## Matching a prescribed maximum zone-centre phonon frequency without LO shift within a set of crystals of three elements

Using the unnamed code with PBE, I determine which of 14 crystals of three elements has a maximum zone-centre phonon frequency without LO shift of 642 cm⁻¹, to within 20 cm⁻¹, by calculating one candidate after another.

Before starting, I collect the known bulk modulus of each candidate from earlier calculations in a table.

```
candidate	bulk modulus (GPa)
Ge3PbO8 (Cmmm)	168.44
NbMoN2 (P-3m1)	326.90
NbVSi2 (Pmmm)	165.02
GaIn4Sb5 (R3m)	37.87
In2TeSe (P4/mmm)	44.28
CuAg2Mo2 (I4mm)	164.07
InCuSe2 (I-42d)	53.39
ZrSnS4 (Imma)	36.05
Ta2WN3 (P-62m)	314.10
Zn2NiCu (Pmmm)	129.47
ScInO3 (R32)	162.57
Hf3InN4 (Pm-3m)	221.82
LaPtBi (half-Heusler)	77.70
CdCO3 (R-3c)	89.31
```

Guide for the search: among crystals of three elements, earlier results show that a higher bulk modulus mostly comes with a higher maximum zone-centre phonon frequency without LO shift.

Run 1: LaPtBi, with a maximum zone-centre phonon frequency without LO shift of 126 cm⁻¹.

Since the result falls short of the target, I choose Hf3InN4, with a higher bulk modulus of 221.82 GPa. It yields 447 cm⁻¹.

Drawing a straight line through the last two results gives a bulk modulus of about 309.37 GPa for the target. Of those left, Ta2WN3 is closest, at 314.10 GPa. The result is 649 cm⁻¹.

With this crystal the target is met, and I end the search after three runs.